For Ca2LiLaTi4O12 (I4/mmm), the pressure is varied until the minimum direct gap equals 2.482 eV within 0.006 eV. Each run uses PBE+U in SIESTA. The crystal structures were relaxed beforehand with LDA. Only the settings 0, 4, 8 and 16 GPa are accessible to the calculations.

The first run, at 0 GPa, gives 2.417 eV. The first run used the outermost setting and gave a value that is too low. Only settings on one side remain, so the next run uses 4 GPa. It gives 2.450 eV. A straight line through the last two runs reaches the target at about 7.9 GPa. The nearest available setting is 8 GPa, which gives 2.480 eV. Result 2.480 eV at 8 GPa satisfies the target. The search ends after three runs.

For reference, the runs described above are listed below in order of execution.

| pressure (GPa) | minimum direct gap (eV) |
|---|---|
| 0 | 2.417 |
| 4 | 2.450 |
| 8 | 2.480 |